Searching among crystals that contain iron for a given mean nearest-neighbour distance

The question addressed here is which of 8 crystals that contain iron has a mean nearest-neighbour distance of 2.49 Å, within 0.01 Å. The mean nearest-neighbour distance is calculated with PBEsol in Quantum ESPRESSO for one candidate at a time.

Already known for each candidate is the mean atomic mass, which the following table lists.

| candidate | mean atomic mass (u) |
|---|---|
| Fe2Co3Pd3 (P4mm) | 76.0 |
| FeSbS (P2_1/c) | 69.9 |
| FeCoNi (Imm2) | 57.8 |
| Fe2CoNi (Cmcm) | 57.3 |
| MnFeNiPd (P4mm) | 69.0 |
| MnFePd3Pt3 (Amm2) | 126.9 |
| Fe2CoPt (P-6m2) | 91.4 |
| FeCo2Pd (P-6m2) | 70.0 |

For crystals that contain iron, earlier results indicate that a higher mean atomic mass mostly comes with a larger mean nearest-neighbour distance. This relation is used to direct the search. For the first candidate, MnFePd3Pt3, the result is 2.71 Å. With the value too high, the next choice is Fe2CoPt, which has a lower mean atomic mass of 91.4 u and gives 2.50 Å. This crystal is therefore the one that was sought, and the search ends here.